At which share of Si replaced by Ge does the lattice parameter c of SiC (P6_3mc) reach 10.4337 Å, within 0.0200 Å? I answer this with HSE06 calculations in the unnamed code. I can only run the calculations at 0, 25, 50, 75 and 100 %, so the answer must be picked from these settings.

The first calculation is at 0 %. It gives 10.0565 Å. My first run already used a setting at one end of the range, and its value came out too low. That leaves only settings on one side, so I try 25 % next. It gives 10.1903 Å.

I fit a straight line to the last two runs and read off about 70 %. The run at 75 %, the nearest available setting, gives 10.4370 Å. Close enough: the search finishes here, after three runs in total.